The task for NiPtTe2 (R3m) is to find the biaxial strain in the (0001) plane that brings its density to 10.02 g/cm³, within 0.01 g/cm³, using PBE+D3(BJ) calculations in VASP. Only 0, +0.75, +1.5 and +2.25 % are available as settings for the runs.

At +1.5 %, the first calculation returns 10.09 g/cm³.

Because stretching a crystal usually lowers its density, a value that is too high means stepping toward +2.25 %. Result: 10.03 g/cm³.

Close enough to 10.02 g/cm³. Done after two runs.